### Searching over biaxial strain in the (001) plane for a target in-plane stress in NiRuSi2 (P2_1)

Here we search for one setting. What biaxial strain in the (001) plane brings the in-plane stress of NiRuSi2 (P2_1) to 3.20 GPa? We accept any result within 0.60 GPa. The runs use MACE 0.3.16 with MACE-MPA-0. We can only run the calculation at a fixed set of settings. These are -2, -1, +1 and +2 %.

We begin with a run at −1 %. It returns −3.15 GPa.

We are too low at the moment. Recall that more stretching needs more tensile stress. This points us to +1 %, which gives 2.86 GPa.

This is within the tolerance, and the search ends. In total we made two runs.